We seek the pressure at which BaSrZr2O6 (Imm2) attains a lattice parameter b of 8.14 Å to within 0.01 Å, determining it through PBEsol calculations in VASP. Calculations are available only at 0, 4, 8 and 16 GPa, so the answer has to be drawn from these settings.

A calculation at 8 GPa provides the starting value of 8.10 Å. The result so far was too low, and since pressure usually shortens the lattice parameters, the next run used 4 GPa, which gave 8.16 Å. The target of 8.14 Å falls between the results for 4 GPa and 8 GPa, two neighbouring settings, and since neither is within the tolerance, the search concluded without a match. The closest result is that of 4 GPa, at 8.16 Å, while a straight line between the two points meets the target at about 5.3 GPa.